Problem: find the pressure for which the lattice parameter c of LuNbO4 (P-4m2) equals 5.0399 Å within a tolerance of 0.0100 Å. Calculations use PET-MAD-S 1.6+D3(BJ) in UPET. Consider only 0, 5, 15 and 20 GPa, since runs at any other setting are not possible here.

Start with 0 GPa. The result is 5.2530 Å. With the value too high, the next setting is chosen on the side indicated by the fact that pressure usually shortens the lattice parameters. This is 15 GPa, and the result is 5.0866 Å.

Drawing a straight line through the last two results puts the target near 19.2 GPa. The closest setting available is 20 GPa. It gives 5.0456 Å. This meets the target of 5.0399 Å within the tolerance. The search ends after three runs.